# Finding a crystal with a given minimum direct gap among crystals of space group R3m

Which of 14 crystals of space group R3m has a minimum direct gap of 5.0 eV, within 0.1 eV? I calculate the minimum direct gap with PBE+D3(BJ) in the unnamed code, one candidate at a time. The candidates and their known mean atomic mass are as follows.

```
candidate,mean atomic mass (u)
ZnPbTeSe,120
WS2,83
ScSbTe2S,91
InSe,97
MoS2,53
LiYI2F2,65
InBi3Te3Se3,136
InSb3S6,67
In8TeSe6S,97
Bi2TeSeS,131
MoSe2,85
LiHO,8
CuHClF,30
TaSbC2,82
```

For crystals of space group R3m, earlier results link a higher mean atomic mass to a lower value of minimum direct gap in most cases. I pick candidates with this in mind. The search begins with InSb3S6. Its minimum direct gap is 0.4 eV. Too low, so I move to a lower mean atomic mass and pick LiHO (8 u). The result is 5.0 eV. That matches the target of 5.0 eV within the tolerance, and I stop after two runs.